**Target volume per atom of Al4CuRh (P4/mmm): determination of the pressure**

Target: a volume per atom of 16.359 Å³ for Al4CuRh (P4/mmm), within 0.080 Å³, set by pressure. Runs use MACE-MPA-0 in MACE. The accessible settings are limited to 0, 3, 6, 9 and 12 GPa.

Starting at 0 GPa gives 16.613 Å³.

So far the value is too high, and pressure lowers the volume per atom. This points to 3 GPa, which gives 16.195 Å³.

Between the neighbouring settings 0 GPa and 3 GPa, the results pass the target 16.359 Å³ without either coming within the tolerance. Setting 3 GPa comes closest, with 16.195 Å³. By linear interpolation the target would be reached at about 1.8 GPa.